## A search over share of Si replaced by Sn for a target lattice parameter a in SiGe (zinc blende)

The question is at which share of Si replaced by Sn the lattice parameter a of SiGe (zinc blende) reaches 5.69 Å, within 0.03 Å. We answer it with HSE06 calculations in the unnamed code. For this question, only the settings 0, 25, 50, 75 and 100 % are open to us in the runs.

At 0 %, the first calculation gives 5.55 Å. The first run used a setting at one end of the available range, and its result came out too low. Only settings on one side are left to try, so the next run uses 50 %. It gives 5.83 Å. From a linear estimate through the two most recent runs, the target should lie at about 25 %. The next run is at 25 %, the nearest available setting, and gives 5.69 Å. With this, the target of 5.69 Å is met within the tolerance, and the search stops.